Effect of biaxial strain in the (0001) plane on the maximum zone-centre phonon frequency without LO shift of GaAs (wurtzite)

The biaxial strain in the (0001) plane at which GaAs (wurtzite) attains a maximum zone-centre phonon frequency without LO shift of 237.27 cm⁻¹, within 2.00 cm⁻¹, is sought through calculations with PBE in VASP 6.6.1. Values exist only at -3, -1.5, 0, +1.5 and +3 %, with no intermediate settings.

At 0 % the result is 253.64 cm⁻¹. This is too high, and the direction is not yet known, so a second run is made at +1.5 %, giving 244.67 cm⁻¹. By a straight line through the two latest runs, the target lies at about +2.7 %, so +3 % is next, giving 238.63 cm⁻¹. The result matches the target of 237.27 cm⁻¹ within the tolerance, so the search ends after three runs.